Goal: a surface energy of 2.76 J/m², within 0.10 J/m², among 12 films with (11-20) faces. Candidates are calculated singly with r2SCAN in the unnamed code. From earlier calculations, the candidates have the following mean nearest-neighbour distances:

```
candidate	crystal structure	film	mean nearest-neighbour distance (Å)
TaNbC2(11-20)	P-6m2	7.3 Å	2.080
SrPt2Si(11-20)	P6_222	7.2 Å	2.486
Al3InSb3As(11-20)	R3m	8.7 Å	2.576
VMoN2(11-20)	P6_3/mmc	6.9 Å	2.005
Al2GaIn2As5(11-20)	R3m	4.1 Å	2.452
ZnSiO3(11-20)	R-3	4.8 Å	1.758
Ga2BiSb(11-20)	R3m	4.5 Å	2.643
Zn2BeSe2S(11-20)	P3m1	9.5 Å	2.253
InB3Sb2P2(11-20)	R3m	7.4 Å	2.111
NbWCN(11-20)	P3m1	5.8 Å	2.084
TiTaAlC(11-20)	P-3m1	6.2 Å	2.218
GaInSb2(11-20)	R3m	4.5 Å	2.661
```

Guide for the search: in earlier results for films with (11-20) faces, a larger mean nearest-neighbour distance mostly came with a lower surface energy. The calculation for TaNbC2(11-20), the first candidate, gives 2.48 J/m². Below the target: the next choice is VMoN2(11-20), with a smaller mean nearest-neighbour distance of 2.005 Å, giving 2.77 J/m². This crystal is the one sought, and the search ends.